**Finding the biaxial strain in the (001) plane that gives Zr3HfO8 (I-42m) a target minimum direct gap**

For Zr3HfO8 (I-42m) we ask which biaxial strain in the (001) plane gives a minimum direct gap of 4.285 eV within 0.020 eV. The answer comes from a series of PBE calculations carried out in CP2K 2026.2. Our choice is restricted to 0, +0.75, +1.5 and +2.25 %, because these are the only settings at which a run can be done.

We start at +1.5 % and obtain 4.024 eV. The value is below the target, but one run does not show the direction. So we try 0 %, which gives 4.277 eV. This is close enough to 4.285 eV, so the search is complete after two runs.